To find the pressure for which the mean nearest-neighbour distance of TiSi2SnC2 (P3m1) is 2.058 Å (within 0.002 Å), I ran a series of PBEsol calculations in VASP. Only 0, 2, 4 and 8 GPa can be used as settings.

Starting at 0 GPa, I obtain 2.066 Å. I found the value to be too high. As pressure usually brings the atoms closer together, the next setting to try was 2 GPa, and it gave 2.057 Å.

This is within the tolerance of the target, so I stopped the search here. Interpolated between the calculated points, the setting for exactly 2.058 Å is roughly 1.78 GPa.